The question addressed was which of 10 films that contain lithium attains an ionisation energy of 4.86 eV, within 0.10 eV. The ionisation energy was calculated successively for single candidates, using PBEsol with the unnamed plane-wave code.

The candidates are listed below together with their band gap, taken from earlier calculations.

```
candidate           crystal structure                     film  band gap (eV)
Li3SbO4(100)                   I4/mmm                    6.2 Å            1.6
LiCuBrCl(11-20)                  P3m1                    7.8 Å            2.4
Li9Bi2Sb(001)                    Immm                   21.0 Å            0.6
Li3Ag2Br5(001)                      –  14 Å, Ag at the surface            1.0
LiBr(001)                   rock salt                   10.8 Å            4.9
LiH(110)                    rock salt                   12.6 Å            2.7
LiTaO3(11-20)                     R3c                   10.3 Å            3.5
Li3AlGa2Se3S3(010)                 Cm                    5.5 Å            1.5
NaLiCl2(11-20)                   R-3m                    9.4 Å            4.7
LiInO2(100)                  I4_1/amd                   10.8 Å            1.9
```

The selection is guided by earlier results for films that contain lithium, in which a larger band gap mostly went with a higher ionisation energy.

1. For NaLiCl2(11-20), calculated first, the result was 6.36 eV.
2. Since the last result was too high, a candidate with a smaller band gap was taken. For LiCuBrCl(11-20) (2.4 eV), 5.31 eV was obtained.
3. A linear estimate from the last two results placed the target at a band gap of about 1.4 eV. The nearest candidate left was Li3AlGa2Se3S3(010) (1.5 eV), which gave 5.03 eV.
4. A linear estimate from the last two results indicated a band gap of about 1.0 eV. The nearest remaining candidate, Li3Ag2Br5(001) (1.0 eV), yielded 4.92 eV.

This crystal is therefore the one that was sought, and the search is ended.